Selecting one of the crystals with the fluorite structure by its quasiparticle mass enhancement

The search looks among 8 crystals with the fluorite structure for one with a quasiparticle mass enhancement of 1.18, within 0.01. Each candidate is calculated in turn with PBEsol+DMFT in w2dynamics 1.1.5 on the bands of Quantum ESPRESSO 7.5. The crystal structures had been relaxed with r2SCAN before these calculations. The DMFT results are for the paramagnetic state at 600 K.

Earlier calculations provide the maximum instantaneous d-shell moment of all candidates. They are collected in the table below.

| candidate | max. instantaneous moment of a d shell (μB) |
|---|---|
| CoSi2 | 1.3 |
| PdSn2 | 0.7 |
| FeSi2 | 1.6 |
| CoGe2 | 1.3 |
| NiSi2 | 1.0 |
| NiGe2 | 1.0 |
| AuPd2 | 0.7 |
| RhSn2 | 1.1 |

Among crystals with the fluorite structure, a larger maximum instantaneous d-shell moment mostly goes with a larger quasiparticle mass enhancement, according to earlier results. The search made use of this.

The search starts with NiSi2. The result is 1.06. The result is below the target. So the next candidate has a larger maximum instantaneous d-shell moment: CoGe2, at 1.3 μB. It gives 1.18. The crystal meets the condition. The search took two runs.